### Finding a target heat capacity at 300 K among crystals of space group I-4

I am searching 11 crystals of space group I-4 for a heat capacity at 300 K of 24.1 J/(K·mol of atoms), within 0.1 J/(K·mol of atoms), calculating one candidate at a time with PET-OMAD-S in UPET 0.3.1. Known beforehand for all candidates: the mean atomic mass, as follows.

<table>
<tr><th>candidate</th><th>mean atomic mass (u)</th></tr>
<tr><td>AlInHgSe4</td><td>94</td></tr>
<tr><td>BaSrMo2O8</td><td>45</td></tr>
<tr><td>In2CdSe4</td><td>94</td></tr>
<tr><td>ZnAl2Se4</td><td>62</td></tr>
<tr><td>LiIn2AgTe4</td><td>107</td></tr>
<tr><td>Al2CdTe4</td><td>97</td></tr>
<tr><td>ZnIn2Te4</td><td>115</td></tr>
<tr><td>In2CdS4</td><td>67</td></tr>
<tr><td>Al2CdS4</td><td>42</td></tr>
<tr><td>Ga2HgS4</td><td>67</td></tr>
<tr><td>ZnAl2Te4</td><td>90</td></tr>
</table>

Earlier results for crystals of space group I-4 show that those with a higher mean atomic mass mostly have a higher heat capacity at 300 K. I use this to choose the next candidate.

Starting with ZnAl2Se4, I get a heat capacity at 300 K of 23.0 J/(K·mol of atoms). That is too low, so next is a crystal with a higher mean atomic mass: ZnAl2Te4, at 90 u. It gives 23.6 J/(K·mol of atoms). The linear estimate from the last two results is a mean atomic mass of about 113 u. The closest remaining candidate is ZnIn2Te4, at 115 u, which gives 24.3 J/(K·mol of atoms). Linear estimate: mean atomic mass about 108 u. Nearest remaining: LiIn2AgTe4, 107 u. Result: 24.1 J/(K·mol of atoms). Close enough to 24.1 J/(K·mol of atoms). This is the one.